Target: a lattice parameter b of 7.204 Å for Bi2Te3 (single layer), within 0.030 Å. The setting varied is share of Te replaced by S, and each run uses PBEsol in SIESTA 5.4.2. The available settings are limited to 0, 16.7, 50, 83.3 and 100 %.

A first run at 0 % yields 7.580 Å. An extreme setting was tried first and gave too high a value. The remaining options all lie on one side, so 50 % comes next: 7.184 Å. This meets the target: 7.184 Å at 50 %, after two runs.